Finding the share of O replaced by S that gives Si2SnO6 (C2) a wanted density

For Si2SnO6 (C2), we search for the share of O replaced by S that yields a density of 2.92 g/cm³, allowing a deviation of 0.02 g/cm³. Each trial is a calculation with PBE+D3 in SIESTA. The calculations, however, can only be carried out at 0, 33.3, 50, 83.3 and 100 %, and at no other settings.

A first calculation at 50 % returns 3.10 g/cm³. The result is too high, but a single run leaves the direction open. A second calculation at 33.3 % gives 3.19 g/cm³. A linear estimate from the last two runs places the target at roughly 83 %, so the next run is at the nearest available setting, 83.3 %. It gives 2.91 g/cm³. With this result inside the tolerance, the search stops, having taken three runs in total.